**A wanted minimum direct gap and where to find it among crystals that contain copper**

Among 11 crystals that contain copper, we look for one whose minimum direct gap equals 0.81 eV to within 0.03 eV. The minimum direct gap is calculated with PBE+D4 in CP2K 2026.2, one candidate after another. The starting point for these calculations was a set of structures already relaxed with PBEsol. To steer the search we use the mean atomic mass, which is already known for every candidate, as shown in the table below.

```
candidate	structure	mean atomic mass (u)
Rb6CuAuO2	P-6m2	80.53
Al2Cu2SeS3	C2	44.53
BaCu2S2	I4/mmm	65.71
Ga2Cu2SeS3	C2	55.21
NaCuH2O2	Pm	20.09
CsCuBr3	C222_1	87.23
AlCuTe2	I-42d	86.43
InCuO2	P6_3/mmc	52.59
NaCuCl2	Amm2	39.36
CsCuCl3	C222_1	60.56
LiCu7O4	C2/m	42.98
```

Since earlier results for crystals that contain copper mostly pair a higher mean atomic mass with a smaller minimum direct gap, we can use the mean atomic mass to steer the search among these candidates.

The first candidate is Ga2Cu2SeS3, and the calculation gives a minimum direct gap of 0.52 eV. To raise the result, a candidate with a lower mean atomic mass is selected: NaCuCl2 (39.36 u), giving 1.03 eV. By a linear estimate from the last two results, the target should lie at a mean atomic mass of about 46.20 u. The candidate left that comes nearest is Al2Cu2SeS3, with 44.53 u, and its result is 1.46 eV. The result for Al2Cu2SeS3 moved away from the target, against the rule of thumb, so the mean atomic mass is evidently not all that counts. We nevertheless continue the search. As the last result is too high, we pick InCuO2, whose mean atomic mass of 52.59 u is higher, and find 0.80 eV. That falls within the tolerance, so the search ends here with this crystal after four runs.